**Finding a crystal with a given minimum optical phonon frequency among crystals that contain arsenic**

We search 9 crystals that contain arsenic for one with a minimum optical phonon frequency of 52 cm⁻¹, within 3 cm⁻¹. One candidate at a time is calculated with optB88-vdW in CP2K 2026.2. Each candidate's bulk modulus is known from earlier calculations. The values are:

```
candidate  structure  bulk modulus (GPa)
Al2SbAs          R3m               56.33
AlInBiAs        P3m1               42.40
As2Te2Se        R-3m               34.98
AlGa2As2P      I-4m2               66.27
CdPbAs2        I-42d               41.33
TaAs         WC type              167.25
GaInAsN         P3m1               66.15
Al3BAs2P2       P3m1               81.79
Al3As2P        I-4m2               72.43
```

For crystals that contain arsenic, earlier results give a useful rule: when the bulk modulus is higher, the minimum optical phonon frequency is mostly higher too. The choice below follows this rule. The first candidate is AlGa2As2P. Its minimum optical phonon frequency comes out as 101 cm⁻¹. This is too high, so the next candidate should have a lower bulk modulus. We take As2Te2Se, whose bulk modulus is 34.98 GPa. It gives 51 cm⁻¹. This matches the target of 52 cm⁻¹ within the tolerance, so this crystal is the one we are looking for.